**Identifying a crystal with a given minimum direct gap among crystals of space group Cm**

Which of 12 crystals of space group Cm has a minimum direct gap of 0.77 eV (tolerance 0.10 eV)? Candidates are evaluated sequentially with rSCAN in VASP 6.6.1. The following table lists the known mean atomic mass of each candidate.

| candidate | mean atomic mass (u) |
|---|---|
| Ga3InAs4 | 78 |
| Al2GaIn2Sb5 | 96 |
| Ta3NbN4O4 | 63 |
| In4AsP3 | 78 |
| Ga4As3P | 67 |
| SiGe7 | 67 |
| Al4As3P | 45 |
| In4As3P | 89 |
| ZrHfPb2Se6 | 116 |
| Mg2In2CdSiO8 | 39 |
| Ta3SbN4O4 | 65 |
| AlBN2 | 16 |

Previous results for crystals of space group Cm establish a tendency for the minimum direct gap to be smaller where the mean atomic mass is higher. The search makes use of this.

1. The first calculation, for Ta3NbN4O4, yields 2.52 eV.
2. This is above the target, so the next candidate has a higher mean atomic mass: In4As3P, with a mean atomic mass of 89 u. It gives 0.26 eV.
3. The result is too low. Next is a crystal with a lower mean atomic mass: In4AsP3, with 78 u. It gives 0.79 eV.

This crystal is therefore identified as the one sought, and no further candidates are examined.